To locate the biaxial strain in the (0001) plane at which PtSeS (P3m1) attains a band gap of 0.516 eV within 0.030 eV, we performed r2SCAN+rVV10 calculations in VASP 6.6.1 at several settings. Runs are available at -3, -1.5, 0 and +3 % and at no other setting.

We begin at 0 %, where the calculation yields 0.294 eV. The result lies below the target. One run alone does not reveal the direction in which to move, so we try −1.5 % next and obtain 0.520 eV.

Since this falls inside the tolerance, the search ends, after two runs in total. An interpolation between the calculated points indicates that the value would equal 0.516 eV at roughly −1.47 %.